Problem: find the biaxial strain in the (001) plane for which the density of Na2Se (antifluorite) is 2.63 g/cm³, within 0.01 g/cm³. Method: calculations with PBEsol, carried out in Quantum ESPRESSO. The available settings are 0, +1, +2 and +3 %, and no other values can be run.

We start at 0 %. The result is 2.66 g/cm³.

It is known that stretching a crystal usually lowers its density. Since the value so far is too high, this points the search toward +1 %, and that setting gives 2.63 g/cm³.

The search is therefore complete after two runs, with the result within the tolerance.